The aim is to identify which of 8 crystals of space group P-3 has an elastic constant C13 of 14.7 GPa, within 2.0 GPa. The elastic constant C13 is calculated for one candidate at a time, using PBE in VASP.

Values of the formation energy from earlier calculations are available for each candidate and are shown in the table below.

<table>
<tr><th>candidate</th><th>formation energy (eV/atom)</th></tr>
<tr><td>Ag2SnAs2S6</td><td>-0.155</td></tr>
<tr><td>CaLi2MgP2O8</td><td>-2.622</td></tr>
<tr><td>BaNa2MgN2O8</td><td>-1.237</td></tr>
<tr><td>Li2MgPbP2O8</td><td>-2.337</td></tr>
<tr><td>Tl2SnAs2S6</td><td>-0.307</td></tr>
<tr><td>HfTl2As2S6</td><td>-0.623</td></tr>
<tr><td>TiTl2As2S6</td><td>-0.541</td></tr>
<tr><td>SrLi2MgP2O8</td><td>-2.652</td></tr>
</table>

For crystals of space group P-3, previous results indicate that the elastic constant C13 is mostly lower where the formation energy is higher. The next candidate is chosen on this basis.

The first candidate is CaLi2MgP2O8, whose elastic constant C13 comes out as 53.9 GPa. Since the result exceeds the target, the next candidate should have a higher formation energy. HfTl2As2S6, at -0.623 eV/atom, is selected and yields 14.1 GPa. This is the crystal that was sought, and the search concludes here.